Among 9 films with (010) faces, one with an ionisation energy of 5.8 eV (tolerance 0.1 eV) is wanted. Candidates are calculated singly with LDA in CP2K 2026.2. Known values of mean nearest-neighbour distance from earlier calculations are collected here for all candidates.

```
candidate        crystal structure                     film  mean nearest-neighbour distance (Å)
NaNO2(010)                    Imm2                    8.1 Å                                 1.53
Ga3As2P(010)                  Imm2                   11.8 Å                                 2.36
Zn3Hg2SeS4(010)               Imm2                    7.9 Å                                 2.32
Al5SbAs2P2(010)               Imm2                    4.0 Å                                 2.35
GaIn2As3(010)                 Imm2                   12.6 Å                                 2.50
Ge2TeS(010)                     Cm                    6.0 Å                                 2.47
K3Se2Cl3O7(010)                  –   8 Å, Se at the surface                                 1.82
GaIn2P3(010)                  Imm2                   18.2 Å                                 2.41
Al2GaN3(010)                     –  14 Å, Al at the surface                                 1.86
```

Among films with (010) faces, a larger mean nearest-neighbour distance has mostly gone with a lower ionisation energy in earlier results. The search uses this to pick candidates.

Starting with NaNO2(010), we obtain an ionisation energy of 6.4 eV. Since the value is too high, we choose Al2GaN3(010), whose mean nearest-neighbour distance is larger at 1.86 Å. The result is 5.7 eV. With this result, the sought crystal is found and the search is complete.